# A crystal with a wanted electron affinity among films with (11-20) faces

Problem: which of 13 films with (11-20) faces has an electron affinity of 1.8 eV, within 0.1 eV? The electron affinity is calculated for one candidate at a time with LAK in VASP. The crystal structures used here had previously been relaxed with PBEsol. Earlier calculations give the following values of band gap for the candidates.

```json
[
  {"candidate": "LiAg2BrCl2(11-20)", "crystal structure": "P3m1", "film": "5.8 Å", "band gap (eV)": 2.641},
  {"candidate": "CdPbTeSe(11-20)", "crystal structure": "P3m1", "film": "4.6 Å", "band gap (eV)": 2.219},
  {"candidate": "Pb2SeS(11-20)", "crystal structure": "R-3m", "film": "4.2 Å", "band gap (eV)": 1.966},
  {"candidate": "InN(11-20)", "crystal structure": "wurtzite", "film": "8.8 Å", "band gap (eV)": 0.722},
  {"candidate": "Mg2AsCl(11-20)", "crystal structure": "R3m", "film": "4.4 Å", "band gap (eV)": 2.041},
  {"candidate": "CaMgTe2(11-20)", "crystal structure": "P3m1", "film": "7.1 Å", "band gap (eV)": 2.894},
  {"candidate": "LaYO3(11-20)", "crystal structure": "P3m1", "film": "7.6 Å", "band gap (eV)": 3.232},
  {"candidate": "BiSb(11-20)", "crystal structure": "R3m", "film": "6.7 Å", "band gap (eV)": 0.299},
  {"candidate": "ZnCdTeSe(11-20)", "crystal structure": "P3m1", "film": "6.4 Å", "band gap (eV)": 2.298},
  {"candidate": "Si3Sn(11-20)", "crystal structure": "P3m1", "film": "8.0 Å, H-capped", "band gap (eV)": 2.037},
  {"candidate": "SiGe3(11-20)", "crystal structure": "P3m1", "film": "11.9 Å, H-capped", "band gap (eV)": 1.448},
  {"candidate": "GaInP2(11-20)", "crystal structure": "R3m", "film": "8.0 Å", "band gap (eV)": 1.821},
  {"candidate": "CdHgS2(11-20)", "crystal structure": "R3m", "film": "8.3 Å", "band gap (eV)": 1.645}
]
```

For films with (11-20) faces, a larger band gap mostly goes with a smaller electron affinity, as earlier results show. We use this to choose. A first calculation on Mg2AsCl(11-20) returns 3.5 eV. To bring the value down, LaYO3(11-20) is calculated (band gap 3.232 eV, larger): 1.2 eV. Drawing a straight line through the last two points suggests a band gap of roughly 2.921 eV. We take CaMgTe2(11-20), with 2.894 eV, and obtain 2.6 eV. After three runs, the search stops. Given the results and the guiding rule, the wanted crystal should have a band gap between 2.894 eV and 3.232 eV, yet no candidate still untried lies in that range. Of all the crystals computed, LaYO3(11-20) came closest, with 1.2 eV.